**Crystals that contain barium with a prescribed formation energy**

Among 13 crystals that contain barium, one with a formation energy of -2.487 eV/atom, within 0.090 eV/atom, is sought. Candidates are calculated one at a time with PBEsol in VASP. Earlier calculations supply the volume per atom of the candidates, which the table below collects.

| candidate | structure | volume per atom (Å³) |
|---|---|---|
| Ba3As2O8 | R-3m | 15.54 |
| BaHfGa2O6 | P4/mmm | 11.17 |
| BaLi3GaTe4 | P-43m | 32.58 |
| BaLi2MgAs2O8 | P-3 | 12.06 |
| BaSiGe | R3m | 27.96 |
| Ba6VSiO10 | I-42m | 16.90 |
| Ba3SrCaO5 | Cm | 18.53 |
| BaSrPb2S6 | I-42m | 27.93 |
| BaZrSeO2 | P4/mmm | 19.39 |
| BaTaTe3 | P6_3/mmc | 31.06 |
| BaNb2O6 | P4/mmm | 14.01 |
| BaGeF6 | R-3m | 13.68 |
| BaAlAsO3F2 | P-62c | 14.05 |

The choice is guided by earlier results for crystals that contain barium, in which the formation energy is mostly higher where the volume per atom is larger. The search starts with BaTaTe3, which gives -0.806 eV/atom. Too high. Moving to a smaller volume per atom, the next candidate is Ba6VSiO10 (16.90 Å³), which gives -2.833 eV/atom. A straight line through the last two results puts the target at a volume per atom of about 19.32 Å³. Of the crystals left, BaZrSeO2 comes nearest, at 19.39 Å³, and gives -2.561 eV/atom. At -2.561 eV/atom, BaZrSeO2 meets the target, after three runs in all.